Which of 9 crystals that contain iodine has an effective hole mass of 0.53 mₑ, to within 0.04 mₑ? To answer this, candidates are calculated one after another with GLLB-SC, using GPAW 26.7.0. The structures used here were relaxed beforehand with r2SCAN.

The minimum direct gap of each candidate is known from earlier calculations and is listed below.

| candidate | minimum direct gap (eV) |
|---|---|
| KI (rock salt) | 7.31 |
| KI (CsCl type) | 6.66 |
| Cd4Bi6ICl (C2) | 0.80 |
| SrI2 (fluorite) | 5.62 |
| Cu4I3Cl (P-43m) | 2.40 |
| CsI (CsCl type) | 7.04 |
| Cd4P6ICl (C2) | 2.41 |
| SnPbI2F2 (P4mm) | 3.30 |
| CsPbI3 (cubic perovskite) | 2.42 |

For crystals that contain iodine, a larger minimum direct gap has mostly been accompanied by a larger effective hole mass in earlier results. This relation is used to direct the search.

The first candidate is Cd4Bi6ICl, whose effective hole mass comes out as 0.26 mₑ. As the value is too low, the search moved to a larger minimum direct gap, taking Cd4P6ICl (2.41 eV). The outcome was 0.55 mₑ. This crystal is therefore the one sought, and the search is concluded after two runs.